This entry searches for the thickness of a film with (110) faces at which InN (zinc blende) has a mean nearest-neighbour distance of 2.116 Å, within 0.002 Å. All runs use PBE in Quantum ESPRESSO. Runs are available only at 5.3, 7.1, 8.9 and 10.7 Å.

Run 1 at 8.9 Å gives 2.143 Å. The value is above the target. With one run the direction is not known, so the second run is at 5.3 Å. Result: 2.115 Å. This is within the tolerance. The search ends.